## The elastic constant C11 across crystals that contain germanium and a match to the target

My goal was to find, among 15 crystals that contain germanium, one whose elastic constant C11 comes to 52 GPa within 10 GPa. I ran r2SCAN calculations in the unnamed code for one candidate at a time. For each candidate, the mean nearest-neighbour distance is known from calculations done before:

| candidate | structure | mean nearest-neighbour distance (Å) |
|---|---|---|
| Sr2HfGeO6 | Fm-3m | 2.0897 |
| ZnGeO3 | R-3 | 1.8956 |
| BaSrGe2O6 | P4/mmm | 2.0761 |
| Si13Ge | R3 | 2.3584 |
| VSiGe | P4/nmm | 2.5730 |
| Mo3Ge | Pm-3n | 2.5402 |
| ZnCu2GeTe4 | I-42m | 2.5798 |
| HfTaGe | I4/mmm | 2.7519 |
| Cr3Ge2 | P-6m2 | 2.3495 |
| RbGe2AsBr2 | P-6m2 | 2.9951 |
| Ge3Sb4 | Fd-3m | 2.7178 |
| MnCoRhGe | F-43m | 2.5520 |
| LuNbGe2O8 | I-4m2 | 1.8096 |
| ZrHfSiGe | P4/mmm | 2.7027 |
| HfGeO4 | P-42_1m | 1.9281 |

Earlier results for crystals that contain germanium show that those with a larger mean nearest-neighbour distance mostly have a lower elastic constant C11, so I used that to guide my choice.

The first candidate was Mo3Ge. Its elastic constant C11 is 462 GPa. The result exceeded the target, and a candidate with a larger mean nearest-neighbour distance was chosen, RbGe2AsBr2 at 2.9951 Å. This gave 45 GPa. That makes this the crystal I was after, matching 52 GPa closely enough.